**Which biaxial strain in the (100) plane gives TaNbVN3 (Pm) the wanted density**

To find the biaxial strain in the (100) plane that gives TaNbVN3 (Pm) a density of 9.82 g/cm³ within 0.03 g/cm³, I ran r2SCAN calculations in VASP 6.6.1. The setup allows runs at -2.4, -1.2, 0, +1.2 and +2.4 % and at no other settings.

At 0 %, the first run gives 10.01 g/cm³. The value so far is too high. Since stretching a crystal usually lowers its density, the next run was +1.2 %, which gave 9.83 g/cm³. This meets the target of 9.82 g/cm³ within the tolerance, and the search stops after two runs.